The question here is at which strain along [100] under uniaxial stress the density of ThAl (Cmcm) comes within 0.006 g/cm³ of 7.922 g/cm³. I answered it with r2SCAN calculations in the unnamed code. The answer has to come from runs at 0, +1.2, +2.4 and +3.6 %, as I cannot run at any other setting.

At 0 %, the first run gives 7.999 g/cm³.

The current value is too high. From physics, stretching a crystal usually lowers its density. The next setting is therefore +2.4 %, and there the value is 7.920 g/cm³.

With this result the search is finished, after two runs in total.

Between the runs, an interpolation puts exactly 7.922 g/cm³ at about +2.34 %.